# A search of crystals of space group P3m1 for a given minimum direct gap

Task: find which of 8 crystals of space group P3m1 has a minimum direct gap of 0.51 eV, within 0.06 eV. Minimum direct gap is calculated one candidate at a time with optPBE-vdW in VASP. For each candidate, the volume per atom is available from earlier calculations. The values are as follows.

| candidate | volume per atom (Å³) |
|---|---|
| AlB2N3 | 7.6 |
| ZnCdTe2 | 33.2 |
| ScGe2BiTe5 | 31.0 |
| ScGe2SbTe5 | 30.4 |
| ZnBeTe2 | 26.4 |
| ZnS | 20.4 |
| MgZnTe2 | 32.3 |
| Mg2ZnCdO4 | 13.4 |

The choice is guided by earlier results for crystals of space group P3m1: where the volume per atom is larger, the minimum direct gap is mostly smaller.

1. MgZnTe2 is calculated first and gives 1.18 eV.
2. ZnCdTe2 follows, chosen for its larger volume per atom of 33.2 Å³. Result: 0.52 eV.

With this result inside the tolerance, this crystal is the answer. The search ends.